AgIrW2 (Pmm2): finding the pressure that gives the wanted density

The task: find the pressure at which AgIrW2 (Pmm2) has a density of 18.445 g/cm³, within 0.040 g/cm³. We use PBE in GPAW for each run. Only a fixed set of settings can be run: 0, 3, 6 and 12 GPa.

The first run, at 0 GPa, gives 17.731 g/cm³. With the value too low, we look to what we know: pressure raises the density. This points to 6 GPa, which gives 18.116 g/cm³. A straight line through the last two points meets the target at roughly 11.1 GPa. So we try 12 GPa next. The result is 18.472 g/cm³. The search ends here, after three runs, since this result meets the target within the tolerance.